### Finding a crystal with a given formation energy among crystals of 5 elements

Target: a formation energy of -1.26 eV/atom, within 0.09 eV/atom, from a pool of 16 crystals of 5 elements. Each run covers one candidate, using PBEsol in GPAW.

For guidance, the known mean atomic mass of every candidate is listed here.

| candidate | mean atomic mass (u) |
|---|---|
| Na4AlGaNi2F14 (C2/m) | 26.00 |
| KLaHfTiO6 (F-43m) | 50.04 |
| Mg2Pb4TeSe4S (Amm2) | 112.75 |
| In2Co3Cu3Ag3Pd (P3m1) | 85.59 |
| Mg3Cd4HgSe4S4 (P3m1) | 72.95 |
| ZnCd3Si2Ge2O12 (P1) | 39.80 |
| Cs2AlInBr2Cl4 (I4/mmm) | 70.92 |
| TiNbAl3PtRu4 (Amm2) | 82.11 |
| CsRbAl2BrCl5 (Imm2) | 52.95 |
| ZrHfNb4C2N4 (C2/m) | 60.12 |
| K4AgAuSbAs (Cm) | 82.24 |
| ZrSnTeSeS2 (Pc) | 80.10 |
| Al3Ga5Te2Se2S4 (P1) | 60.68 |
| MgZn2CdSn2O8 (C2/m) | 45.21 |
| Mg4Zn2CdHgS8 (Cm) | 49.84 |
| MgZn2Al2Si3N8 (Pm) | 25.33 |

The choice is guided by earlier results for crystals of 5 elements: where the mean atomic mass is higher, the formation energy is mostly higher as well.

For MgZn2CdSn2O8, the first candidate, the result is -1.61 eV/atom.

Since the result falls short, the next pick has a higher mean atomic mass: CsRbAl2BrCl5 at 52.95 u, yielding -1.53 eV/atom.

The linear estimate from the last two results is a mean atomic mass of about 79.07 u. ZrSnTeSeS2, with 80.10 u, is nearest among those left and gives -0.80 eV/atom.

A linear estimate based on the last two results gives a mean atomic mass of about 62.99 u. Of the remaining crystals, Al3Ga5Te2Se2S4 is closest at 60.68 u, and its result is -0.51 eV/atom.

With Al3Ga5Te2Se2S4, the value moved away from the target despite the rule of thumb. Since mean atomic mass does not settle it alone, the search continues. With the result too high, we turn to ZrHfNb4C2N4, which has a lower mean atomic mass (60.12 u). Result: -1.24 eV/atom.

This crystal is the one sought, so the search ends after five runs.